The aim here is to find the strain along [100] under uniaxial stress for which Fe6CoNi2Pd (P4mm) has a density of 8.637 g/cm³, to within 0.007 g/cm³. Calculations were carried out with UPET at the PET-OMat-S level. Runs are available at -3, -1.5, 0, +1.5 and +3 % and at no other settings.

The initial setting of 0 % results in 8.581 g/cm³.

Because stretching a crystal usually lowers its density, a result that is too low points towards -1.5 %. The calculation at that setting gives 8.614 g/cm³.

From the last two runs, a linear estimate puts the target at approximately -2.5 %. At -3 %, the closest available setting, the value is 8.649 g/cm³.

No available setting meets the tolerance. The target, 8.637 g/cm³, lies between the results for the neighbouring settings -3 % and -1.5 %, of which -3 % comes closer, at 8.649 g/cm³. Interpolating linearly between them places the target at approximately -2.5 %.